Question: which of 11 crystals that contain barium has a volume per atom of 20.71 Å³, within 0.30 Å³? Method: SevenNet-0 in SevenNet 0.13.0, one candidate per run.

The mean atomic mass of each candidate is already known and listed below.

| candidate | mean atomic mass (u) |
|---|---|
| BaCu2As2 (I4/mmm) | 83 |
| Ba2LuCu3O6 (P4/mmm) | 61 |
| Ba2TlReO6 (Fm-3m) | 76 |
| Ba2Zr3PbO9 (P4/mmm) | 60 |
| BaSrHfTiO6 (F-43m) | 55 |
| Ba2IrO4 (I4/mmm) | 76 |
| Ba2ScNbO6 (Fm-3m) | 51 |
| Ba3SeO2 (P-3m1) | 87 |
| Ba2YNbO6 (Fm-3m) | 55 |
| BaPbF6 (R-3m) | 57 |
| BaLaNi2O6 (P4/mmm) | 49 |

Earlier results for crystals that contain barium show that a higher mean atomic mass mostly goes with a larger volume per atom. This guides the choice of candidates.

The first candidate is Ba2LuCu3O6. Its volume per atom comes out at 15.05 Å³.

Too low. BaCu2As2 is chosen next for its higher mean atomic mass of 83 u. The result is 20.89 Å³.

The search ends with this crystal, after two runs. Its result is within the tolerance.